For GaAlN2 (P3m1), which biaxial strain in the (0001) plane gives a minimum direct gap of 4.136 eV? A result within 0.005 eV counts. We find out with G0W0@PBE in VASP. The crystal structures were relaxed beforehand with a different method, PBEsol. Pick from -1, -0.5, 0, +0.5 and +1 %. Those are the only settings we can run.

First run: at +1 %, we get 4.072 eV. The first run sat at one end of the settings, and the value was too low. There is nowhere to go but the other way. So the next run uses 0 %, which gives 4.134 eV. This is close enough to the target of 4.136 eV, and we stop after two runs.